# Strain along [010] under uniaxial stress required for a given mean nearest-neighbour distance of MgCu2SiSe2S2 (Fmm2)

The question is which strain along [010] under uniaxial stress brings the mean nearest-neighbour distance of MgCu2SiSe2S2 (Fmm2) to 2.2522 Å, within 0.0004 Å. It is answered by LDA calculations carried out with CP2K. Runs are available at 0, +1, +2 and +3 % and at no intermediate or further settings.

Starting at 0 %, the calculated value is 2.2467 Å. It is known that stretching a crystal usually moves its atoms apart. With the current value too low, this points to +1 % as the next setting. The run gave 2.2498 Å.

Drawing a straight line through the last two points puts the target near +1.8 %. The run at +2 %, the nearest available setting, gives 2.2524 Å. The result is within the tolerance, which ends the search. In total, three runs were needed.